At which biaxial strain in the (10-10) plane does the volume per atom of HfSi4GeN8 (R3m) reach 9.37 Å³, within 0.02 Å³? Calculations with GFN1-xTB in tblite answer this. Calculations can be done at -3, -2, -1 and 0 % and at no other setting.

The first run, at 0 %, gives 9.66 Å³.

It is known that stretching a crystal usually gives it more volume. With the current value too high, the search continues at -2 %, which yields 9.38 Å³.

The result lies close enough to 9.37 Å³, so the search stops after two runs.